Screening crystals that contain magnesium for a chosen effective electron mass

Among 12 crystals that contain magnesium, find one with an effective electron mass of 0.32 mₑ (tolerance 0.02 mₑ). Calculations: PBE+D3(BJ) in CP2K 2026.2, one candidate per run. Previous calculations provide the minimum direct gap for each candidate, listed below.

| candidate | minimum direct gap (eV) |
|---|---|
| Mg2ZnCl6 (C2/m) | 4.6 |
| MgZn2CdO4 (Cm) | 0.7 |
| Mg4ZnO5 (I4/m) | 3.6 |
| MgGeAs2 (I-42d) | 0.6 |
| Mg2CdCl6 (C2/m) | 4.2 |
| BaSrMgTeO6 (F-43m) | 1.6 |
| MgZn2CdTe4 (Cm) | 1.1 |
| MgZn4O5 (R3m) | 0.9 |
| MgZnSn2O6 (R3) | 1.8 |
| MgZn2Cd2Te5 (R3m) | 0.8 |
| MgPbO2 (P4mm) | 2.3 |
| RbMgF3 (cubic perovskite) | 7.3 |

The choice uses a trend from earlier results for crystals that contain magnesium: where the minimum direct gap is larger, the effective electron mass is mostly larger too.

First candidate MgZnSn2O6, result 0.22 mₑ. Too low. A larger minimum direct gap should help, so the next candidate is Mg4ZnO5, with a minimum direct gap of 3.6 eV. It gives 0.31 mₑ. This crystal fits, so the search stops.